At which strain along [1-100] under uniaxial stress does the density of TaCuN2 (R-3m) come to 9.32 g/cm³, within 0.01 g/cm³? I answered this with calculations using PET-OMAD-S in UPET. Only -3, -2, -1 and 0 % can be used as settings.

A first run at 0 % results in 9.27 g/cm³. I found the value to be too low. As stretching a crystal usually lowers its density, the next setting to try was -2 %, and it gave 9.37 g/cm³.

A linear estimate from the last two points gives about -1.0 %, so I chose the nearest available setting, -1 %. This yields 9.32 g/cm³. That is close enough to the target of 9.32 g/cm³, and no further runs were needed.